A search among crystals that contain oxygen for a prescribed effective electron mass

The aim is to identify, from 14 crystals that contain oxygen, a crystal whose effective electron mass equals 0.64 mₑ with a tolerance of 0.03 mₑ. Candidates are calculated one after another with PBEsol in SIESTA 5.4.2. Prior to these calculations, all structures were relaxed using r2SCAN.

Earlier calculations provide the minimum direct gap for every candidate, as summarised in the following table.

```
candidate      structure  minimum direct gap (eV)
LaYAl2O6          P2_1/c                     3.22
SrCO3               R-3c                     4.78
NaLiHf4Bi2O12         Pm                     3.56
ScTa2AlO8             P2                     3.68
LuYAl2O6              R3                     4.16
ZrHfO4              Pmmn                     4.13
YGaO3               Pnma                     3.89
NbIn2SbO8             Cm                     1.86
TiO2            I4_1/amd                     2.40
Sr2HfSiO6          Fm-3m                     4.17
K2NbSbO6            Pmm2                     1.40
BaZrAl2O6         P4/mmm                     2.05
K2Zn6O7         P4_2/mnm                     0.81
BaCaZrHfO6           I-4                     3.78
```

Previous results for crystals that contain oxygen reveal a positive correlation: those with a larger minimum direct gap mostly exhibit a larger effective electron mass. This informs the order of evaluation. LuYAl2O6 is calculated first and gives 0.45 mₑ. The result is below the target, so SrCO3, with a larger minimum direct gap of 4.78 eV, is calculated next and gives 0.65 mₑ. As this matches the target within the tolerance, the crystal sought has been found and the search terminates.